Search over pressure for a given minimum direct gap of H4CN2O (P2_12_12)

The question addressed here is at which pressure the minimum direct gap of H4CN2O (P2_12_12) comes to 5.23 eV, allowing a deviation of 0.01 eV. Calculations with rVV10, run in the unnamed plane-wave code, are used to answer it. Calculations in this data set can be run only at 0, 0.5, 1 and 2 GPa, and no intermediate settings are available.

At 0 GPa, the starting point, the calculation yields 5.06 eV. The search began at one end of the settings, where the result turned out too low. Only one direction was left open after that, and the following run, at 0.5 GPa, gave 5.23 eV. As this lies within the tolerance of the target, the search ended at this point.